Search for the pressure that sets the band gap of BiClO (P4/nmm)

We determine, with revPBE+D3(BJ) calculations in Quantum ESPRESSO, the pressure that brings the band gap of BiClO (P4/nmm) to 2.73 eV within 0.01 eV. The crystal structures were relaxed beforehand with PBE+D3(BJ). Calculations are available only at 0, 2, 4, 6 and 8 GPa.

At 2 GPa, the first run yields 2.79 eV. This exceeds the target. A second run at 0 GPa is needed to find the direction, and it gives 2.73 eV. This meets the target of 2.73 eV within the tolerance, and no further runs are needed.